Question: at which pressure does the minimum optical phonon frequency of SiGe (Pmma) reach 86.96 cm⁻¹, within 0.70 cm⁻¹? Calculations with PBEsol in CP2K 2026.2 answer it. Only the following settings are available: 0, 1.5, 3 and 6 GPa.

First run: 0 GPa, giving 93.71 cm⁻¹.
A value that is too high at an end setting leaves one direction open. The search takes that direction. 3 GPa gives 87.16 cm⁻¹.
The target was 86.96 cm⁻¹. This result is within the tolerance, so the search ends.